# Tuning the maximum atomic spin moment of CoPt (R-3m) by varying the thickness of a film with (10-10) faces

For CoPt (R-3m), find the thickness of a film with (10-10) faces that gives a maximum atomic spin moment of 1.98 μB, within 0.01 μB. Method PBE, program VASP 6.6.1. Choice of setting is restricted to 3.9, 4.7, 5.5 and 6.2 Å.

The first setting, 3.9 Å, gives 2.06 μB. Since the first run already sat at an end of the range and came out too high, the search can only move the other way. 4.7 Å gives 2.01 μB.

Moving further the same way, to 5.5 Å: 2.00 μB. The step went the right way but not far enough. 6.2 Å gives 1.98 μB. That meets the target of 1.98 μB within tolerance after four runs. Search complete.